Which of 11 crystals that contain gallium has a band gap of 2.0 eV, within 0.1 eV? The band gap is calculated with HSE06@PBE in GPAW, one candidate at a time. The crystal structures used here had previously been relaxed with PBEsol. Each candidate's mean atomic mass is known from the outset and appears in the table below.

| candidate | structure | mean atomic mass (u) |
|---|---|---|
| Ga4InN5 | R-3m | 46.37 |
| AlGa3Sb4 | P-4m2 | 90.40 |
| GaSb | zinc blende | 95.74 |
| Al5Ga2InSb2As6 | Pm | 67.64 |
| GaIn3Cd2O8 | R-3m | 54.79 |
| YAlGa2As4 | Pm | 69.38 |
| GaInP2 | I-42d | 61.62 |
| BaLiGaP2 | I-4m2 | 55.19 |
| YAlGa2N4 | P3m1 | 38.92 |
| GaInHgS4 | I-4 | 73.34 |
| Al2GaAs2P | I-4m2 | 50.75 |

Previous results for crystals that contain gallium reveal that the mean atomic mass and the band gap tend to move in opposite directions, those with a higher mean atomic mass mostly having a smaller band gap. This helps to narrow the search.

The first candidate is AlGa3Sb4, whose band gap comes out as 0.9 eV.

Too low, then. Moving to a lower mean atomic mass leads to Al5Ga2InSb2As6 (67.64 u), for which the calculation returns 1.3 eV.

With the value below the target, GaIn3Cd2O8 is chosen for its lower mean atomic mass of 54.79 u. Its result is 2.5 eV.

Linear estimation gives a mean atomic mass of about 60.14 u for the target. Among the candidates left, GaInP2 lies nearest at 61.62 u, and its result is 2.0 eV.

With this value close to 2.0 eV, the search has found its crystal after four runs.